The question is at which biaxial strain in the (0001) plane the mean nearest-neighbour distance of Zn4CdSe3S2 (R3m) reaches 2.444 Å, within 0.002 Å. Calculations with PET-OMat-S in UPET answer it. Only the settings -2.4, -1.2, 0, +1.2 and +2.4 % are available for runs.

A first calculation at 0 % yields 2.430 Å. The value so far is too low. It is known that stretching a crystal usually moves its atoms apart. The next setting is chosen on the side this points to. That setting is +2.4 %. It gives 2.443 Å. This value counts as a match for the target of 2.444 Å. The search ends here.